### Finding a crystal with a given bulk modulus among crystals of space group Amm2

We want a crystal with a bulk modulus of 81.3 GPa, to within 2.0 GPa, from a list of 11 crystals of space group Amm2. The calculations, with GFN1-xTB in tblite 0.8.0, go one candidate at a time.

The table below gives the mean nearest-neighbour distance for each candidate, taken from earlier calculations.

\begin{tabular}{lr}
\hline
candidate & mean nearest-neighbour distance (Å) \\
\hline
Al2Ga2As3P & 2.41 \\
B4AsP3 & 1.99 \\
Al10GaInAs12 & 2.42 \\
Si8GeSn6C & 2.34 \\
Si14GeSn & 2.42 \\
Al8As5P3 & 2.39 \\
TaSi3Ge4 & 2.44 \\
AlGa3SbP3 & 2.42 \\
Al4SbP3 & 2.39 \\
Ga4SbAsP2 & 2.48 \\
Si5SnC2 & 2.10 \\
\hline
\end{tabular}

Earlier results for crystals of space group Amm2 show that those with a larger mean nearest-neighbour distance mostly have a lower bulk modulus. This trend guides the choice among the candidates.

First in line is Al2Ga2As3P, with a result of 63.4 GPa.

This is too low, so the next candidate should have a smaller mean nearest-neighbour distance: Si8GeSn6C, with 2.34 Å. It gives 79.5 GPa.

The value now falls within the accepted range around the target, so this is the crystal the search was after.